# Search over strain along [0001] under uniaxial stress for a target volume per atom in ScAl2InN4 (P3m1)

Using PET-OMat-S in UPET, the strain along [0001] under uniaxial stress is varied until the volume per atom of ScAl2InN4 (P3m1) lies within 0.010 Å³ of 12.904 Å³. Only the settings -3, -2, -1 and 0 % were available for the runs.

The first run, at 0 %, gives 12.938 Å³. The value so far is too high. Since stretching a crystal usually gives it more volume, the next setting is -2 %, which gives 12.828 Å³. A straight line through the last two runs reaches the target at about -0.6 %. The nearest available setting is -1 %, which gives 12.880 Å³. The search ends without a match. Settings -1 % and 0 % are neighbours and their results bracket 12.904 Å³, yet both fall outside the tolerance. Of the two, -1 % comes closest at 12.880 Å³. Linear interpolation puts the target at about -0.6 %.

Below, the runs are collected in the order in which they were performed.

| strain (%) | volume per atom (Å³) |
|---|---|
| 0 | 12.938 |
| -2 | 12.828 |
| -1 | 12.880 |